Matching a wanted minimum direct gap within crystals that contain sulfur

The aim is to find, among 13 crystals that contain sulfur, one whose minimum direct gap comes to 2.516 eV, within 0.090 eV. I ran rVV10 in Quantum ESPRESSO for one candidate at a time. The geometries were relaxed with r2SCAN in a separate step before I ran these calculations. For all candidates the mean atomic mass was known beforehand, as listed here.

| candidate | structure | mean atomic mass (u) |
|---|---|---|
| AgSbS2 | R3m | 73.4 |
| ZnS | P6_3mc | 48.7 |
| NaGaS2 | I-42d | 39.2 |
| La2SO2 | P-3m1 | 68.4 |
| ZnAg2HgAs2S6 | P1 | 68.7 |
| ZnS | wurtzite | 48.7 |
| Na2SrGeS4 | I-42m | 41.8 |
| LiGaS2 | I-42d | 35.2 |
| AgGaS2 | I-42d | 60.4 |
| Zn4SeS3 | Pm | 54.6 |
| Cd2SeS | Pmn2_1 | 84.0 |
| CdAg2HgAs2S6 | P1 | 72.6 |
| Cd4SeS3 | Pm | 78.1 |

Earlier results show that, among crystals that contain sulfur, a higher mean atomic mass mostly goes with a smaller minimum direct gap. This guided which candidate I tried next.

First I calculated CdAg2HgAs2S6 and got 1.379 eV.

The value lies below the target, so I went on to ZnS (P6_3mc), whose mean atomic mass is lower (48.7 u). It gave 2.023 eV.

That is too low, so I moved to a crystal with a lower mean atomic mass: NaGaS2, at 39.2 u. It gave 2.520 eV.

With this result within the tolerance, the search is over after three runs, and this is the crystal I was after.